The aim here is to find the pressure at which Ga3InO6 (Cm) has a minimum direct gap of 2.16 eV to within 0.02 eV. We address this with PBE+D3(BJ) in CP2K. Structural relaxation was carried out separately, with PBEsol, ahead of these calculations. Runs are available at 0, 3, 6, 9 and 12 GPa and at no other settings.

The first run, at 0 GPa, gives 1.84 eV.

Because the first run was already at a limit of the range and came out too low, the remaining choices all fall on one side. 3 GPa was next in line and produced 1.90 eV.

The direction was right, but the step was too small. A run at 9 GPa gives 2.08 eV.

A straight line through the last two runs reaches the target at about 11.7 GPa. The nearest available setting is 12 GPa, which gives 2.17 eV.

This is within the tolerance of the target value, so the search ends here after four runs.